Biaxial strain in the (001) plane as a means of adjusting the minimum direct gap of Li2O (antifluorite)

The aim was to find the biaxial strain in the (001) plane that brings the minimum direct gap of Li2O (antifluorite) to 7.694 eV, within 0.030 eV. The calculations used mBJ in VASP. All structures were first relaxed with PBEsol, a method other than the one used here. Runs can be performed at -2, -1, 0, +1 and +2 %, and at no other setting.

At 0 %, the first calculation gave 7.503 eV. The result fell short of the target. A second run at -1 % was needed to see which way to move, and it gave 7.640 eV.

The last step went the right way but not far enough, so the next run was at -2 %, further on. It gave 7.777 eV. No available setting meets the tolerance. The results for -2 % and -1 %, two adjacent settings, lie on either side of 7.694 eV. The better of these is -1 %, giving 7.640 eV. Interpolating linearly between them, the target would be reached at about -1.4 %.